### Screening crystals of space group Cm by effective hole mass

Which of 9 crystals of space group Cm has an effective hole mass of 0.150 mₑ, within 0.010 mₑ? Candidates are calculated one at a time with TPSS using VASP 6.6.1. The crystal structures were relaxed with r2SCAN before these calculations. Earlier calculations give the band gap for every candidate. They are listed here.

| candidate | band gap (eV) |
|---|---|
| Al5Ga3Sb3As5 | 0.416 |
| AlGa4InAs5P | 0.700 |
| CaMgMn3O8 | 1.202 |
| AlGa5As2P4 | 1.464 |
| MgZnCd2S4 | 1.845 |
| Ga5InAs5P | 0.554 |
| Al2Ga3InAs5P | 0.830 |
| MgZnCd2Se4 | 1.253 |
| MgZnCd2Te4 | 1.312 |

Candidates are chosen with one trend in mind. In earlier results for crystals of space group Cm, those with a larger band gap mostly show a larger effective hole mass. For AlGa4InAs5P, the first candidate, the effective hole mass is 0.121 mₑ. This is too low. So a crystal with a larger band gap is next: Al2Ga3InAs5P, with 0.830 eV. It gives 0.147 mₑ. This crystal meets the target. No further candidates were checked.